We look for the thickness of a film with (10-10) faces that brings the band gap of CdSe (wurtzite) to 1.732 eV. A deviation of 0.030 eV is allowed. The method is r2SCAN, in VASP 6.6.1. The choice of setting is limited to 3.8, 7.6, 11.4 and 15.2 Å.

Start at 15.2 Å. The result is 1.440 eV.

The first value was too low, and it came from an end setting. Only one direction is open. The next run uses 7.6 Å and gives 1.731 eV. This is within the tolerance of the target value. We stop here after two runs.